This search goes through 10 crystals that contain niobium to find one with a formation energy of −0.56 eV/atom within 0.07 eV/atom. Candidates are calculated one by one using PBEsol in VASP 6.6.1.

Here are the volumes per atom of the candidates, all from earlier calculations.

| candidate | structure | volume per atom (Å³) |
|---|---|---|
| NbCu | CsCl type | 14.7 |
| Ti3Nb2CN4 | R3m | 9.9 |
| ZrTiNbN3 | P3m1 | 10.5 |
| NbRuP | half-Heusler | 16.1 |
| Ta3NbWC5 | Imm2 | 10.8 |
| NbNO | I4_1md | 13.0 |
| Ta3NbV2N6 | P321 | 10.5 |
| Nb5Te4 | I4/m | 21.3 |
| TaNbMo2 | Cmm2 | 16.4 |
| SrNbNO2 | P4mm | 13.6 |

Within crystals that contain niobium, earlier results link the two properties. Crystals with a larger volume per atom mostly have a higher formation energy, and we pick the next candidate with this in mind.

1. We start with Ti3Nb2CN4, which gives −1.47 eV/atom.
2. To bring the result up, we choose SrNbNO2, whose volume per atom of 13.6 Å³ is larger. Its result is −2.40 eV/atom.
3. The result for SrNbNO2 breaks the rule of thumb, a reminder that the volume per atom is not the only factor. The search continues. To bring the result up, we choose TaNbMo2, whose volume per atom of 16.4 Å³ is larger. Its result is −0.07 eV/atom.
4. From a straight line through the last two results, the target should sit at a volume per atom of about 15.8 Å³. NbRuP, with 16.1 Å³, is the nearest remaining candidate and gives −0.59 eV/atom.

This is the one we were looking for, found after four runs.